# Selecting from crystals that contain tellurium by maximum zone-centre phonon frequency without LO shift

Which of 10 crystals that contain tellurium has a maximum zone-centre phonon frequency without LO shift of 122.9 cm⁻¹, to within 20.0 cm⁻¹? To answer this, the maximum zone-centre phonon frequency without LO shift is calculated for one candidate at a time, with PET-OMat-S in UPET.

The candidates, with their known mean atomic mass, are listed in the following table.

| candidate | structure | mean atomic mass (u) |
|---|---|---|
| Al2Cu2Te3S | C2 | 74.5 |
| ZnCuTeS | R3m | 72.1 |
| SnPb4Te4Se | Imm2 | 153.7 |
| ZnSn2Te2Se | P3m1 | 106.2 |
| Li12MoTeN8 | P-4m2 | 19.0 |
| Zn2Cd2TeSe3 | Fmm2 | 90.0 |
| MnCoTe2S2 | Pm | 72.2 |
| Sn5Te3Se2 | R-3m | 113.4 |
| Mg2Be2TeSe3 | R3m | 53.9 |
| CoAuTe4 | P2_1/c | 127.7 |

Among crystals that contain tellurium, a higher mean atomic mass has mostly gone together with a lower maximum zone-centre phonon frequency without LO shift in earlier results, and this is used to choose among the candidates.

1. The first candidate is MnCoTe2S2, whose maximum zone-centre phonon frequency without LO shift comes out as 338.1 cm⁻¹.
2. That is too high, so the next candidate is a crystal with a higher mean atomic mass: ZnSn2Te2Se, whose mean atomic mass is 106.2 u. It gives 155.0 cm⁻¹.
3. Assuming a straight line through the last two results gives an estimated mean atomic mass of 112.2 u. Of the candidates still open, Sn5Te3Se2, with 113.4 u, is closest. It gives 147.3 cm⁻¹.
4. Since the value exceeds the target, the next candidate should have a higher mean atomic mass. This is CoAuTe4, at 127.7 u, which yields 192.1 cm⁻¹.
5. This goes against the rule of thumb: CoAuTe4 lies further from the target than before. Mean atomic mass is therefore not all that matters, and we carry on. As the result lies above the target, the next choice is SnPb4Te4Se, with a higher mean atomic mass of 153.7 u. It gives 118.4 cm⁻¹.

This is the crystal that was sought, so the search stops after five runs.